Among 11 crystals of space group I-4 that contain tellurium, we look for one with an effective hole mass of 0.17 mₑ within 0.01 mₑ, calculating candidates one at a time with PBEsol in VASP. Earlier calculations give the following values of band gap for the candidates.

| candidate | band gap (eV) |
|---|---|
| Al2CdTe4 | 1.690 |
| Zn5Te4Se | 1.184 |
| GaInHgTe4 | 0.589 |
| In2CdTe4 | 0.781 |
| ZnAl2Te4 | 1.545 |
| MgGaInTe4 | 1.185 |
| CaGaInTe4 | 0.630 |
| NaAl2AgTe4 | 1.441 |
| Li2AlGaTe4 | 1.657 |
| Cd5Te4Se | 0.579 |
| Ga2HgTe4 | 0.716 |

Earlier results for crystals of space group I-4 that contain tellurium show that those with a larger band gap mostly have a larger effective hole mass, which guides the choice.

The first candidate, NaAl2AgTe4, gives 0.36 mₑ.

Since the result is too high, we turn to a smaller band gap and take Ga2HgTe4 (0.716 eV). It gives 0.15 mₑ.

A linear estimate from the last two results places the target at a band gap of about 0.785 eV. The closest remaining candidate is In2CdTe4, at 0.781 eV, which gives 0.16 mₑ.

This result is within tolerance of the target, so this is the crystal sought.